Which biaxial strain in the (100) plane gives Si3GeO8 (C2/m) a mean nearest-neighbour distance of 1.8070 Å, to within 0.0010 Å? Calculations with rigid-ion Morse in LAMMPS 22 Jul 2025 are used to find out. Consider only -1.5, -0.75, 0, +0.75 and +1.5 %, since runs at any other setting are not possible here.

We begin at 0 % and obtain 1.8269 Å. The current result is too high. It is known that stretching a crystal usually moves its atoms apart. The search therefore moves to -1.5 %, which gives 1.8068 Å. This lies within the tolerance, and the search ends. An interpolation between the calculated points places an exact 1.8070 Å at roughly -1.485 %.